**TiWN2 (R-3m): adjusting pressure to reach a set mean nearest-neighbour distance**

Task: find the pressure at which the mean nearest-neighbour distance of TiWN2 (R-3m) reaches 2.1323 Å, within 0.0005 Å. Calculations with PBE in VASP answer this. Runs are possible only at 0, 1.5, 3 and 4.5 GPa.

The first run, at 3 GPa, gives 2.1255 Å. So far the result is too low, and pressure usually brings the atoms closer together. That points to 1.5 GPa, which gives 2.1291 Å. Drawing a straight line through the last two results puts the target at about 0.2 GPa. The run at 0 GPa, the nearest setting, gives 2.1325 Å. Here the search ends, since the result is within the tolerance.